Using r2SCAN in VASP, we look for the strain along [010] under uniaxial stress at which TaNb2Al7Ni2 (Cm) has a transverse strain of -0.621 %, give or take 0.070 %. In this workflow the setting can take the values -3, -1.5, +1.5 and +3 % and nothing in between.

A first run at -1.5 % yields 0.333 %.

The current value is too high. Since a crystal that is stretched in one direction usually shrinks across it, the next setting has to lie on the side that corrects this, which is +3 %. It gives -0.649 %. The result is within the tolerance, which ends the search.